The pressure is varied until the calculated density of NbO2 (rutile) comes within 0.009 g/cm³ of 6.007 g/cm³. All runs use r2SCAN in VASP. The setting can take only the values 0, 2, 4, 6 and 8 GPa, and no others are available for calculation.

The initial run is made at 0 GPa and gives 5.873 g/cm³. At this stage the result was too low. It is known that pressure raises the density. Accordingly, the search moved to 4 GPa, where the calculated value was 5.963 g/cm³. A straight line through the last two runs reaches the target at about 6.0 GPa. The nearest available setting, 6 GPa, gives 6.006 g/cm³. This result lies within the tolerance, and the search ended.